Here we want to know what biaxial strain in the (10-10) plane brings the volume per atom of Ti2MnNiO6 (R3) to 10.48 Å³, within a tolerance of 0.02 Å³. Each step is a calculation with PET-OMat-S using UPET 0.3.1. Keep in mind that runs can only be done at the following settings: -3, -2, -1 and 0 %.

The first calculation, at 0 %, gives 10.78 Å³. So far the value is too high. Since stretching a crystal usually gives it more volume, the next setting should lie on the side this points to, so we try -2 %. It gives 10.55 Å³. Next, we draw a straight line through the last two points. It meets the target near -2.6 %, so we run at -3 %, the closest setting, and get 10.43 Å³. Since -3 % and -2 % are neighbouring settings and their results lie on opposite sides of 10.48 Å³, there is nothing in between to try, and neither result is within the tolerance. The best we can report is -3 %, with 10.43 Å³. Linear interpolation between the two gives about -2.6 % as the point where the target would be reached.